# Looking through crystals of two elements for a suitable band gap

There are 10 crystals of two elements to choose from, and the one wanted has a band gap of 1.0 eV, to within 0.1 eV. Its band gap is found by calculations with G0W0@PBE in ABINIT, done for one candidate after another. The crystal structures used here had been relaxed beforehand with a different method, r2SCAN+D3(BJ). The mean atomic mass of each candidate is already known and is listed in the table below.

```json
[
  {"candidate": "WS2", "structure": "P6_3/mmc", "mean atomic mass (u)": 83},
  {"candidate": "HgBr2", "structure": "Cmc2_1", "mean atomic mass (u)": 120},
  {"candidate": "SnSe2", "structure": "P6_3mc", "mean atomic mass (u)": 92},
  {"candidate": "SiH", "structure": "P-3m1", "mean atomic mass (u)": 15},
  {"candidate": "BeCl2", "structure": "CdI2 type", "mean atomic mass (u)": 27},
  {"candidate": "HgBr2", "structure": "P4_2/nmc", "mean atomic mass (u)": 120},
  {"candidate": "HgTe", "structure": "P3_221", "mean atomic mass (u)": 164},
  {"candidate": "Li2S", "structure": "rutile", "mean atomic mass (u)": 15},
  {"candidate": "HgSe", "structure": "P3_221", "mean atomic mass (u)": 140},
  {"candidate": "HgS", "structure": "P3_221", "mean atomic mass (u)": 116}
]
```

Among crystals of two elements, the band gap has mostly been found to decrease as the mean atomic mass becomes higher in earlier results, so this helped decide which candidate to try next.

Starting with HgSe, the band gap comes out as 1.4 eV. The value is too high. The next choice is therefore HgTe, which has a higher mean atomic mass of 164 u, and its result is 0.9 eV. With this value inside the tolerance, this crystal is the one that was looked for.